Search over biaxial strain in the (0001) plane for a target mean nearest-neighbour distance in SiGe15 (P3m1)

For SiGe15 (P3m1), we look for the biaxial strain in the (0001) plane that gives a mean nearest-neighbour distance of 2.4481 Å within 0.0010 Å, using Tersoff calculations in LAMMPS 22 Jul 2025. The setup permits runs at -1, 0, +1 and +2 %. No intermediate or further settings enter the calculation.

Starting at -1 %, we find 2.4239 Å.

So far the value is too low. We know that stretching a crystal usually moves its atoms apart. The next run therefore uses 0 % and returns 2.4387 Å.

A linear estimate from the last two runs places the target near +0.6 %. We run at +1 %, the closest setting available, and obtain 2.4450 Å.

The last step goes the right way but not far enough, so we continue to +2 %. It gives 2.4476 Å.

This is close enough to the target of 2.4481 Å, and the protocol ends after four runs.